# Finding the share of Zn replaced by Cd that sets the bulk modulus of ZnS (zinc blende)

For ZnS (zinc blende), the share of Zn replaced by Cd is adjusted until the bulk modulus comes to 63.58 GPa, within 0.80 GPa. The bulk modulus is calculated with PET-OMAD-S in UPET. Runs are available only at 0, 25, 50, 75 and 100 %.

The first setting is 25 %. It gives 71.34 GPa.

This is above the target. A second run at 0 % is needed to see the trend. It gives 75.69 GPa.

The last two runs, joined by a straight line, point to about 70 %. The next run is at 75 %, the nearest setting. It gives 63.69 GPa.

The search finished after three runs. The last result is within the tolerance.